The target is a change in volume per atom of 1.619 %, within 0.100 %, among 15 bismuth-doped crystals that contain tin. Calculations with PET-OMat-S in UPET were done for one candidate at a time. The distance to the site's neighbours of each candidate is already known from earlier calculations and is listed in the table below.

| candidate | crystal structure | defect | mean distance to neighbours (Å) |
|---|---|---|---|
| ZnCdSnO4 | Pmma | Bi-doped, cell of 28 atoms | 2.281 |
| Si2Ge13Sn | P3m1 | Bi-doped, cell of 48 atoms | 2.815 |
| CdSnAs2 | P-4m2 | Bi-doped, cell of 32 atoms | 2.919 |
| MgFe2SnO6 | R3 | Bi-doped, cell of 40 atoms | 2.336 |
| Si3Ge3Sn2 | P3m1 | Bi-doped, cell of 32 atoms | 2.717 |
| HfSi2SnO8 | I-4m2 | Bi-doped, cell of 48 atoms | 2.356 |
| TiSnS4 | Imma | Bi-doped, cell of 36 atoms | 2.761 |
| Si5Ge6Sn | P3m1 | Bi-doped, cell of 48 atoms | 2.719 |
| HfSn3S8 | R-3m | Bi-doped, cell of 48 atoms | 2.621 |
| Ti5Sn3 | P6_3/mcm | Bi-doped, cell of 32 atoms | 2.977 |
| Ge2Sn | P-3m1 | Bi-doped, cell of 24 atoms | 2.866 |
| ScAuSn | half-Heusler | Bi-doped, cell of 24 atoms | 2.912 |
| Ca2SnO4 | Pbam | Bi-doped, cell of 28 atoms | 2.278 |
| SiGe2Sn | P3m1 | Bi-doped, cell of 32 atoms | 2.752 |
| SnPb3TeSe3 | Cm | Bi-doped, cell of 32 atoms | 3.169 |

In earlier results for bismuth-doped crystals that contain tin, the distance to the site's neighbours and the change in volume per atom mostly move in opposite directions, with a larger distance to the site's neighbours going with a smaller change in volume per atom, and this guided the choice.

The calculation for Bi-doped TiSnS4, the first candidate, gives 2.008 %.

Since the result is too high, I moved to Bi-doped ScAuSn, whose distance to the site's neighbours is larger at 2.912 Å, and this gives 1.209 %.

The last two results give a linear estimate of about 2.835 Å for the distance to the site's neighbours. Among those left, Bi-doped Si2Ge13Sn comes nearest at 2.815 Å, and its result is 1.594 %.

Since this is within the tolerance, the search ended here with the crystal that was being looked for, having needed three runs.